Matching a target ionisation energy within a set of films that contain arsenic

The task: find, among 10 films that contain arsenic, one with an ionisation energy of 5.699 eV, to within 0.060 eV. Each candidate is calculated separately with HSE06@PBE in GPAW 26.7.0. The structures used here come from an earlier relaxation with PBEsol.

Here is the band gap for each candidate, taken from earlier calculations.

| candidate | crystal structure | film | band gap (eV) |
|---|---|---|---|
| K2Be2AsP(11-20) | P-6m2 | 5.7 Å | 2.167 |
| Ga5AsP4(010) | Cm | 3.9 Å | 2.513 |
| Al2InAs2P(010) | Cm | 4.1 Å | 2.601 |
| KMgAs(11-20) | P6_3mc | 6.7 Å | 1.346 |
| Al3Ga2As3P2(010) | Cm | 5.9 Å | 0.988 |
| Ga2In2Sb3As(11-20) | – | 9 Å, As at the surface | 1.500 |
| AlGa2SbAs2(100) | Pmn2_1 | 8.2 Å | 1.481 |
| MgCd2AsP(11-20) | P3m1 | 4.2 Å | 1.515 |
| Ga3AsP2(110) | Cmc2_1 | 7.6 Å | 2.335 |
| Al3SbAs2(11-20) | P3m1 | 4.1 Å | 2.400 |

Among films that contain arsenic, earlier results link band gap and ionisation energy: those with a larger band gap mostly have a higher ionisation energy. This helps us pick.

For Al2InAs2P(010), the first candidate, the ionisation energy is 5.986 eV. Too high. We move to a smaller band gap and pick Al3SbAs2(11-20), whose band gap is 2.400 eV. This gives 5.823 eV. A straight line through the last two results puts the target at a band gap of about 2.247 eV. Of the remaining candidates, K2Be2AsP(11-20) comes nearest (2.167 eV). It gives 4.339 eV. A straight line through the last two results reaches the target at a band gap near 2.381 eV. The closest candidate still left is Ga3AsP2(110) (2.335 eV), which gives 5.792 eV. The search ends here without a match. The results so far and the search rule place the wanted band gap between 2.167 eV and 2.335 eV. No untried candidate falls in that range. The closest result is that of Ga3AsP2(110), at 5.792 eV.